**The change in volume per atom of point defects in crystals that contain selenium: looking for a target value**

Which of 14 point defects in crystals that contain selenium has a change in volume per atom of 1.7 %, within 0.1 %? To find out, the change in volume per atom was calculated for one candidate after another with r2SCAN in the unnamed code.

For each of the candidates, the distance to the site's neighbours is known from previous calculations. These values are given below.

```
candidate      crystal structure                      defect  mean distance to neighbours (Å)
SnSe                   rock salt                      25% Bi                           3.0285
BaSc2Se4O12                  P-1  Fe-doped, cell of 38 atoms                           1.7336
CdCu2SnTe2Se2               Fmm2  Zn-doped, cell of 32 atoms                           2.5789
MgMnCr4Se8                 F-43m  Ti-doped, cell of 28 atoms                           2.6085
Cd5Se4S                     Imm2                      25% Br                           2.8969
Ga4CdSb4Se                   R3m  Te-doped, cell of 30 atoms                           2.7652
CdSe                    wurtzite  Sb-doped, cell of 36 atoms                           2.8613
NiCu2SnSe4                   I-4  Bi-doped, cell of 32 atoms                           2.7510
InHgAsSe                     R3m  Cd-doped, cell of 28 atoms                           2.6324
InMo3Se3                  P6_3/m                    16.7% Cl                           2.6500
Li2CdGeSe4                 I-42m  Zn-doped, cell of 40 atoms                           2.4921
Cd3Hg2SeS4                   R3m                      25% In                           2.5816
Cu2GeSe3                    Imm2  Sb-doped, cell of 30 atoms                           2.5193
ScGa2InSe6                 P-3m1  As-doped, cell of 30 atoms                           2.4293
```

For point defects in crystals that contain selenium, earlier results suggest that a larger distance to the site's neighbours usually goes with a larger change in volume per atom. This trend helped to decide which candidate to try next. The calculation for Ti-doped MgMnCr4Se8, the first candidate, gives 0.8 %. The result falls short of the target, so Te-doped Ga4CdSb4Se was chosen for its larger distance to the site's neighbours (2.7652 Å). It gives 1.5 %. The last two results give a linear estimate of about 2.8100 Å for the distance to the site's neighbours. Among those left, Sb-doped CdSe comes nearest at 2.8613 Å, and its result is 1.7 %. This is close enough to 1.7 % to meet the tolerance, so this crystal is the one that was wanted.